Finding the share of Pb replaced by Sn that gives La4Pb3 (I-43d) a desired transverse speed of sound

At which share of Pb replaced by Sn does the transverse speed of sound of La4Pb3 (I-43d) come to 1.77 km/s, within a tolerance of 0.03 km/s? To answer this, a series of MACE-MPA-0 calculations was run in MACE. Calculations are available only at 16.7, 66.7, 83.3 and 100 %, so the answer can be given only in terms of these settings.

The first setting tried is 100 %, which gives 1.91 km/s. The opening run used a setting at the limit of the range, and its value turned out to be too high. This left only one side of the range open, so the search moved on to 66.7 %, where the value was 1.82 km/s. This is closer to the target but still short of it, and the search therefore continues in the same direction at 16.7 %, which yields 1.68 km/s. Since the target of 1.77 km/s falls between the results at 16.7 % and 66.7 %, two adjacent settings, and neither is within the tolerance, the search concludes without a match. The nearer of the two is 66.7 %, which gave 1.82 km/s, and a linear interpolation suggests that the target would be reached near 49 %.